# Biaxial strain in its plane and the film height of Sb4Se3S3 (single layer)

The target was a film height of 6.47 Å, within 0.03 Å, for Sb4Se3S3 (single layer), to be reached by choosing the biaxial strain in its plane. The calculations were done with PBEsol in VASP. The settings open to the runs were limited to -1, 0, +1 and +2 %.

A first run was made at -1 %, giving 6.57 Å. Because the first run had already used an extreme setting and its value was too high, the search could only move in one direction. The next run used +1 %, which gave 6.37 Å. From the last two runs, a linear estimate placed the target near 0.0 %. The closest setting that could be used was 0 %, where the value was 6.48 Å. This met the target within the tolerance. In all, three runs were made.